The aim of this search is to identify, among 16 films with (11-20) faces, one whose surface energy equals 1.34 J/m² to within 0.04 J/m². Each candidate was calculated individually with UPET at the PET-OMAD-S level. Earlier calculations provide the mean nearest-neighbour distance for every candidate. These values are collected in the following table.

| candidate | crystal structure | film | mean nearest-neighbour distance (Å) |
|---|---|---|---|
| Na3LiS4(11-20) | P-6m2 | 10.8 Å | 2.4193 |
| In2CN(11-20) | R-3m | 8.4 Å | 2.2824 |
| Zn4CdSeS4(11-20) | R3m | 5.9 Å | 2.3052 |
| Mg4TeSe3(11-20) | R3m | 10.8 Å | 2.5548 |
| NaBeAs(11-20) | P6_3/mmc | 7.6 Å | 2.3573 |
| SiGe2Pb(11-20) | R3m | 8.3 Å | 2.4822 |
| Na4TlBrCl4(11-20) | R-3m | 6.1 Å | 2.8063 |
| CuAu2Sn3(11-20) | R-3c | 7.4 Å | 2.6418 |
| AlInBiAs(11-20) | R3m | 6.7 Å | 2.5714 |
| HgSe(11-20) | wurtzite | 4.3 Å | 2.5515 |
| SnPbSeS(11-20) | R3m | 10.7 Å | 2.6962 |
| SiGeC(11-20) | P3m1 | 10.0 Å | 1.9259 |
| Ga3SbAsP(11-20) | P3m1 | 4.1 Å | 2.3944 |
| Ga2SbAs(11-20) | P3m1 | 6.2 Å | 2.4830 |
| Ga3In2SbAs4(11-20) | R3m | 8.4 Å | 2.5004 |
| TiMoN2(11-20) | P6_3/mmc | 5.7 Å | 2.0008 |

The choice of the next candidate draws on earlier results for films with (11-20) faces, in which a larger mean nearest-neighbour distance was mostly accompanied by a lower surface energy. The first calculation, for TiMoN2(11-20), yields a surface energy of 2.35 J/m². This is too high, so a crystal with a larger mean nearest-neighbour distance was chosen next: Na3LiS4(11-20), with a mean nearest-neighbour distance of 2.4193 Å. It gives 0.37 J/m². The last two results, connected by a straight line, point to a mean nearest-neighbour distance of around 2.2143 Å. Of those remaining, In2CN(11-20) lies nearest at 2.2824 Å and yields 1.32 J/m². This crystal meets the requirement, and no further candidates were examined.